This section describes how I searched 10 films that contain scandium for a density of states near the Fermi level of 0.99 states/eV per atom (within 0.03 states/eV per atom), computing the density of states near the Fermi level for each candidate in turn with PBE in VASP. The mean nearest-neighbour distance of each candidate is known from earlier calculations and is listed below.

| candidate | crystal structure | film | mean nearest-neighbour distance (Å) |
|---|---|---|---|
| ScAlRu2(110) | – | 9 Å, Al at the surface | 2.64 |
| Sc2Ni2Sn(100) | P4/mbm | 10.7 Å | 2.60 |
| ScCoSi(010) | Pnma | 8.0 Å | 2.37 |
| LuSc(0001) | – | 11 Å, Sc at the surface | 3.24 |
| ScAuGe(100) | P4/nmm | 7.1 Å | 2.72 |
| ScRu(110) | CsCl type | 9.1 Å | 2.73 |
| ScVC2(11-20) | R-3m | 9.2 Å | 2.02 |
| ScAg2(100) | I4/mmm | 8.9 Å | 2.89 |
| Sc4Zr2Al3(11-20) | – | 7 Å, Zr at the surface | 2.90 |
| Sc2Pt3Si2(010) | Pbam | 4.4 Å | 2.53 |

I picked the next candidate using a trend seen in earlier results for films that contain scandium, where those with a larger mean nearest-neighbour distance mostly also have a higher density of states near the Fermi level.

The first candidate is Sc4Zr2Al3(11-20), whose density of states near the Fermi level comes out as 1.46 states/eV per atom. The value is above the target. Moving to a smaller mean nearest-neighbour distance, I calculated ScAuGe(100), whose mean nearest-neighbour distance is 2.72 Å, and found 0.73 states/eV per atom. Drawing a straight line through the two most recent results gives a mean nearest-neighbour distance of roughly 2.78 Å. I therefore calculated ScRu(110) (2.73 Å), the nearest candidate left, and obtained 1.00 states/eV per atom. With this result, the crystal meets the target value 0.99 states/eV per atom, and no further candidates were needed.